At which strain along [010] under uniaxial stress does the volume per atom of WP2 (C2/m) come to 14.313 Å³, within 0.030 Å³? We answer this with PBEsol calculations in VASP. Calculations are available only at -3, -1.5, 0, +1.5 and +3 %.

The calculation at 0 %, the starting point, gives 14.443 Å³. The value so far is too high. Since stretching a crystal usually gives it more volume, the next run used -1.5 %, which gave 14.309 Å³. This result lies within the tolerance, which ends the search after two runs.